Calculations with r2SCAN in GPAW are used to find the shear strain between [11-20] and [1-100] at which Zr2InB (P6_3/mmc) has a mean nearest-neighbour distance of 2.5822 Å, to within 0.0008 Å. No settings other than 0, +1.5, +3 and +4.5 % were considered in the runs.

The search is started at 0 %, which gives 2.5881 Å. A value that is too high was obtained in the first run, which used the extreme setting. Only one side is therefore left, and +3 % is run next, giving 2.5774 Å.

From the last two runs, a straight line suggests about +1.7 %. The closest setting available is +1.5 %, which yields 2.5826 Å. The target is thus met within the tolerance after three runs.